**Looking through crystals of space group P3m1 that contain sulfur for a crystal with a given band gap**

Using VASP with r2SCAN+rVV10, we go through 15 crystals of space group P3m1 that contain sulfur, one at a time, to find a band gap of 1.505 eV within 0.060 eV.

For every candidate, the mean atomic mass is already known and listed here.

| candidate | mean atomic mass (u) |
|---|---|
| ZnBeS2 | 34.63 |
| ReMoTe2S2 | 100.25 |
| PtSnSe2S2 | 89.31 |
| SiSeS | 46.37 |
| Sn2SeS3 | 68.76 |
| TaMoSeS3 | 75.34 |
| ZrHf2Se5S | 97.24 |
| NbSnSe3S | 80.10 |
| Re4Te3Se3S2 | 119.06 |
| Mo2TeS3 | 69.28 |
| GeBi3SbS7 | 87.15 |
| Al4Se3S | 47.11 |
| Pt2TeSe2S | 117.96 |
| ZrHfS4 | 66.33 |
| TaWTeS3 | 98.09 |

For crystals of space group P3m1 that contain sulfur, earlier results suggest a simple guide: a higher mean atomic mass usually comes with a smaller band gap. The first candidate is Sn2SeS3, with a band gap of 0.980 eV. That is too low, so the next candidate should have a lower mean atomic mass: Al4Se3S, with 47.11 u. It gives 1.480 eV. This is close enough, so the search ends with this crystal after two runs.